Selecting crystals of two elements by band gap

This entry searches 12 crystals of two elements for a band gap of 3.99 eV within 0.20 eV. Each candidate is calculated in turn with r2SCAN+rVV10 in VASP.

Each candidate with its known mean atomic mass:

```
candidate          mean atomic mass (u)
MoS2 (Ibam)                        53.4
NaH (rock salt)                    12.0
SiO2 (rutile)                      20.0
AlP (zinc blende)                  29.0
SnTe (rock salt)                  123.2
Li2O (Pn-3m)                       10.0
ZnS (P6_3/mmc)                     48.7
MgS (P6_3mc)                       28.2
TiAl3 (Pmm2)                       32.2
CsH (rock salt)                    67.0
MgI2 (CdI2 type)                   92.7
AlN (wurtzite)                     20.5
```

Among crystals of two elements, a higher mean atomic mass has mostly gone with a smaller band gap in earlier results. The choice of the next candidate relies on this, within crystals of two elements only. A first calculation for SiO2 yields 6.56 eV. This is too high, so a crystal with a higher mean atomic mass is next: CsH, with 67.0 u. It gives 2.53 eV. The last two results, joined by a straight line, point to a mean atomic mass of about 50.0 u. Of the remaining crystals, ZnS (48.7 u) is nearest, with 1.82 eV. ZnS does not follow the rule of thumb, and the mean atomic mass evidently is not all that matters. The search goes on. The next candidate, MgS, has a lower mean atomic mass of 28.2 u and gives 4.10 eV. With this result the crystal meets the target of 3.99 eV, after four runs in all.